For GeSnC14 (P-4m2), the biaxial strain in the (001) plane is sought at which the density comes to 5.16 g/cm³ within 0.01 g/cm³. The runs use GFN1-xTB in tblite. Calculations are available only at the following settings: -1, -0.5, 0, +0.5 and +1 %.

A first run is made at 0 %. It gives 5.11 g/cm³. The result is too low, and because stretching a crystal usually lowers its density, the next setting is -0.5 %. It yields 5.14 g/cm³. A straight line through the last two runs reaches the target at about -0.83 %. The nearest available setting, -1 %, gives 5.17 g/cm³. With this value inside the tolerance, the search is complete after three runs.